## Selecting from films with (001) faces by electron affinity

Question: which of 12 films with (001) faces has an electron affinity of 2.817 eV, within 0.100 eV? The electron affinity is calculated for one candidate at a time with PBEsol in GPAW 26.7.0. Earlier calculations give the following band gap for the candidates.

| candidate | crystal structure | film | band gap (eV) |
|---|---|---|---|
| PtI2(001) | P2_1/c | 6.7 Å | 0.35 |
| MgSiO3(001) | C2/c | 7.4 Å | 3.11 |
| BaH2(001) | Pnma | 3.9 Å | 2.41 |
| BaTiAg2Se4(001) | I222 | 12.6 Å | 0.71 |
| SnF2(001) | P2_12_12_1 | 16.5 Å | 3.34 |
| KNaTe(001) | Pnma | 18.5 Å | 1.88 |
| TaAlSeO3(001) | – | 10 Å, Se at the surface | 1.16 |
| Bi2O3(001) | P-42_1c | 8.3 Å | 1.78 |
| CaSO4(001) | Cmcm | 3.5 Å | 4.94 |
| Bi2Se3(001) | Pnma | 11.4 Å | 1.08 |
| SiGe2Cl(001) | – | 10 Å, H-capped, Cl at the surface | 0.67 |
| SiGe4(001) | C2/m | 8.5 Å, H-capped | 1.30 |

The choice of candidate relies on earlier results for films with (001) faces, in which a larger band gap mostly came with a smaller electron affinity.

1. The first candidate, TaAlSeO3(001), gives 4.893 eV.
2. A larger band gap should lower the result. Candidate MgSiO3(001) (3.11 eV) gives 2.826 eV.

That matches the target within tolerance. The search ends with this crystal.